Search among crystals of space group Imm2 for a prescribed band gap

Among 8 crystals of space group Imm2, one with a band gap of 4.26 eV, within 0.07 eV, is sought. The band gap is calculated for one candidate at a time at the PBE level with GPAW. Prior to these calculations, all structures were relaxed with PBEsol. The candidates are listed below together with their known mean atomic masses.

```
candidate   mean atomic mass (u)
Cd3TeSeS                      96
CaHfAl2O6                     37
K2TiBr2Cl4                    48
Ga2InSbN2                     67
In3Sb2P                      103
In3Sb2As                     110
GaIn2AsP2                     73
MgZn2Se3                      65
```

The choice of candidates is guided by earlier results for crystals of space group Imm2, in which those with a higher mean atomic mass mostly show a smaller band gap. The search begins with GaIn2AsP2, for which a band gap of 0.60 eV is calculated. A lower mean atomic mass is sought next because the value is too low, and CaHfAl2O6, with a mean atomic mass of 37 u, gives 4.23 eV. This result is within the tolerance, so this crystal was identified as the one sought.